**Searching crystals of three elements for a chosen volume per atom**

We have 13 crystals of three elements and want one whose volume per atom is 15.2 Å³, plus or minus 0.2 Å³. One candidate at a time, we calculate it with PBE in VASP.

The mean atomic mass of every candidate is known in advance, so here it is.

```
candidate	structure	mean atomic mass (u)
Ta3NbP4	Pmmm	94.96
HfCo3B2	P6/mmm	62.82
Mn5SiB2	I4/mcm	40.55
Nd2Mn4Ni13	R3m	66.91
ZrMoN2	P6_3/mmc	53.80
MgCuO2	Ama2	29.96
MgNi2O4	Fddd	29.38
PrCr4C4	P4_2/n	44.10
Mn2Ru7Mo4	R-3m	92.40
ZrTiN2	P3m1	41.78
CoPdSi2	P2_1	55.38
Ti3Bi4O12	I4/mmm	61.66
HfMoS5	Pm	62.11
```

Among crystals of three elements, a higher mean atomic mass has mostly gone with a larger volume per atom in earlier results, so we can use the mean atomic mass as a guide. Let's begin with HfCo3B2. Its volume per atom is 10.2 Å³. The value is below the target, so we move to Mn2Ru7Mo4, with its higher mean atomic mass of 92.40 u. It gives 15.1 Å³. This is close enough to the target of 15.2 Å³, so the search can stop with this crystal.